Let us ask at what biaxial strain in the (001) plane the density of Si5GeN8 (Pm) equals 3.629 g/cm³, allowing a tolerance of 0.009 g/cm³. The answer comes from calculations with PBEsol, made in VASP. We are restricted to the settings -2, -1, 0, +1 and +2 %, since these are the only ones for which calculations can be run.

We begin at −2 % and obtain 3.672 g/cm³.

It helps here to recall that stretching a crystal usually lowers its density. The value obtained so far is too high, so the next run uses −1 %, on the side this indicates, and yields 3.625 g/cm³.

The target of 3.629 g/cm³ is thus met within the tolerance, and the search ends.

Between the runs, interpolation puts the point where the value is exactly 3.629 g/cm³ at about −1.09 %.